Screening films that contain cadmium by ionisation energy

We look for the crystal among 9 films that contain cadmium whose ionisation energy is 5.73 eV, within 0.05 eV, and calculate the ionisation energy of one candidate at a time with PBEsol in GPAW. For each candidate, earlier calculations already provide the mean nearest-neighbour distance. The following table summarises these values.

```
candidate         crystal structure                     film  mean nearest-neighbour distance (Å)
ZnCd2S3(100)                     C2                   18.0 Å                               2.3711
CdAs(010)                      Pbca                   11.7 Å                               2.5473
Cd4BiPCl2(11-20)                  –   9 Å, Bi at the surface                               2.5491
MgCdS2(001)                       –  10 Å, Cd at the surface                               2.6159
ZnCd2SeS2(100)                I-4m2                    8.1 Å                               2.4070
CdSnP2(11-20)                  P3m1                    4.2 Å                               2.4392
Cd2HgSe2S(100)                 Imm2                    4.3 Å                               2.5136
CdHg2Te3(010)                  Imm2                   20.7 Å                               2.7891
MgCdSeS(11-20)                  R3m                    8.3 Å                               2.4533
```

Among films that contain cadmium, a larger mean nearest-neighbour distance mostly goes with a lower ionisation energy, as earlier results show. The search uses this to pick candidates.

The search starts with ZnCd2S3(100), whose ionisation energy comes out at 6.01 eV.

Too high, so we pick a crystal with a larger mean nearest-neighbour distance. The choice is CdSnP2(11-20), at 2.4392 Å, which gives 5.57 eV.

From the last two results, a linear estimate places the target at a mean nearest-neighbour distance of about 2.4144 Å. We choose ZnCd2SeS2(100), whose mean nearest-neighbour distance of 2.4070 Å is nearest, and obtain 5.72 eV.

This crystal fits the target of 5.73 eV, and the search concludes after three runs in total.